We look for the crystal among 12 crystals that contain calcium whose volume per atom is 38.2 Å³, within 1.0 Å³, and calculate the volume per atom of one candidate at a time with PET-MAD-S 1.6 in UPET 0.3.1.

The table below lists the mean atomic mass of each candidate, which is already known.

| candidate | structure | mean atomic mass (u) |
|---|---|---|
| BaCaTi2O6 | I-42m | 36.9 |
| CaSn2PbO6 | Pmm2 | 58.1 |
| CaCdAsI | Pmm2 | 88.6 |
| CaMgTe2 | P3m1 | 79.9 |
| SrCaNF | R3m | 40.2 |
| Ca2ZnF6 | Immm | 28.8 |
| CaWO4 | I4_1/a | 48.0 |
| CaOsO3 | I4/mcm | 55.7 |
| Ca4NbSbS8 | C2/m | 45.1 |
| CaH2 | Pnma | 14.0 |
| Ca2SF2 | P-3m1 | 30.0 |
| CaZnO2 | R-3m | 34.4 |

The search draws on a trend among crystals that contain calcium: in earlier results, those with a higher mean atomic mass mostly show a larger volume per atom.

The search starts with CaWO4, whose volume per atom comes out at 13.0 Å³. That is too low, so the next candidate has a higher mean atomic mass: CaCdAsI, at 88.6 u. It gives 38.2 Å³. At 38.2 Å³, CaCdAsI lies close enough to 38.2 Å³, and two runs complete the search.